A target density among crystals of space group I4/mmm

We want a crystal among 13 crystals of space group I4/mmm whose density is 5.95 g/cm³ to within 0.20 g/cm³. Each candidate is calculated separately with PBEsol in VASP.

The table lists the known mean atomic mass of every candidate.

| candidate | mean atomic mass (u) |
|---|---|
| Y2Ti2S2O5 | 38 |
| LuC2 | 66 |
| Ba2Ni2S2OF2 | 57 |
| CrN | 33 |
| Pd8Mo | 105 |
| Sr4HfTiNb2O12 | 48 |
| Zr4CN2 | 58 |
| Zn2InPO2 | 51 |
| MnIn2F4 | 52 |
| Al2Cu | 39 |
| Hg4SnSe5 | 132 |
| Ba3PdO4 | 73 |
| CrBe12 | 12 |

Among crystals of space group I4/mmm, a higher mean atomic mass has mostly gone with a higher density in earlier results, and the search uses this.

For Y2Ti2S2O5, the first candidate, the calculated density is 4.33 g/cm³. The last result is below the target, so Zr4CN2 follows, whose mean atomic mass of 58 u is higher. It yields 6.93 g/cm³. By a linear estimate, the target corresponds to a mean atomic mass of about 50 u. The next candidate is Zn2InPO2, nearest at 51 u, which gives 5.83 g/cm³. That matches the target of 5.95 g/cm³, and the search among the crystals stops here.